## Strain along [111] under uniaxial stress required for a target mean nearest-neighbour distance in Si (diamond)

A target mean nearest-neighbour distance of 2.3512 Å, with a tolerance of 0.0010 Å, is set for Si (diamond). The required strain along [111] under uniaxial stress is located by calculations with SCC-DFTB in DFTB+. Runs are restricted to -2, -1, 0, +1 and +2 %.

At 0 %, a value of 2.3640 Å is obtained in the first run. The value obtained so far is too high. Since stretching a crystal usually moves its atoms apart, -2 % was run next, and 2.3397 Å was obtained. By linear estimate, the target should be reached at about -1.1 %. The next run is therefore made at -1 %, which gives 2.3516 Å. This is within the tolerance, and the search ends after three runs.